### Which of the crystals that contain zirconium meets the volume per atom requirement

We look for a crystal with a volume per atom of 8.77 Å³, within 0.50 Å³, among 13 crystals that contain zirconium. Candidates are calculated one at a time with PBE, using VASP. The table below lists the mean atomic mass of each candidate, which is already known.

```json
[
  {"candidate": "ZrC (Cmcm)", "mean atomic mass (u)": 51.6},
  {"candidate": "MgZr2N4 (Cmmm)", "mean atomic mass (u)": 37.5},
  {"candidate": "Zr2SiC2 (P6/mmm)", "mean atomic mass (u)": 46.9},
  {"candidate": "BaZrO2 (R-3m)", "mean atomic mass (u)": 65.1},
  {"candidate": "Ba2ZrO3 (P6/mmm)", "mean atomic mass (u)": 69.0},
  {"candidate": "MgZrH4 (P4/mmm)", "mean atomic mass (u)": 19.9},
  {"candidate": "SrZr2O3 (P6/mmm)", "mean atomic mass (u)": 53.0},
  {"candidate": "Zr2B3 (P-62m)", "mean atomic mass (u)": 43.0},
  {"candidate": "ZrH5 (Cmm2)", "mean atomic mass (u)": 16.0},
  {"candidate": "Li4ZrO3 (F-43m)", "mean atomic mass (u)": 20.9},
  {"candidate": "Zr3S2 (I-4m2)", "mean atomic mass (u)": 67.6},
  {"candidate": "Li2ZrP2 (I4/mmm)", "mean atomic mass (u)": 33.4},
  {"candidate": "ZrSe3 (Im-3m)", "mean atomic mass (u)": 82.0}
]
```

Among crystals that contain zirconium, a higher mean atomic mass has mostly gone together with a larger volume per atom in earlier results, and the search uses this to choose the next candidate.

We start with Li4ZrO3, which gives 14.45 Å³. Since the value is too high, the next choice is ZrH5, with a lower mean atomic mass of 16.0 u. The result is 8.15 Å³. A linear estimate from the last two results places the target near a mean atomic mass of 16.5 u. The closest remaining candidate is MgZrH4 (19.9 u), which gives 8.85 Å³. With this result, the search for a crystal near 8.77 Å³ is complete.